## Searching among crystals of space group P3m1 that contain nitrogen for a crystal with a set minimum direct gap

The task is to find, among 12 crystals of space group P3m1 that contain nitrogen, one with a minimum direct gap of 2.127 eV to within 0.100 eV. I run G0W0@PBE in VASP for one candidate after another. I took the structures from an earlier relaxation with PBE.

The table below lists the mean atomic mass of each candidate, which is already known.

```
candidate  mean atomic mass (u)
ScAlGaN3                   30.6
Al3BN4                     18.5
ScInAsN                    62.2
YAlIn2N4                   50.2
InBN2                      38.4
YAl4BN6                    24.3
ScAlInN3                   38.1
GaAl3N4                    25.8
YAlN2                      36.0
Sc2AlInN4                  36.0
Al2GaN3                    27.6
Al2InN3                    35.1
```

The choice follows what earlier results show for crystals of space group P3m1 that contain nitrogen, namely that the minimum direct gap tends to fall as the mean atomic mass rises. My first run is for Al3BN4, and the result is 5.691 eV. That is too high, so I take a crystal with a higher mean atomic mass next: YAlIn2N4, whose mean atomic mass is 50.2 u. It gives 1.214 eV. The result is below the target. Next is InBN2, with a lower mean atomic mass of 38.4 u, which gives 1.470 eV. That is too low, so I take a crystal with a lower mean atomic mass next: Al2InN3, whose mean atomic mass is 35.1 u. It gives 2.098 eV. This is the crystal I was looking for, so the search ends here.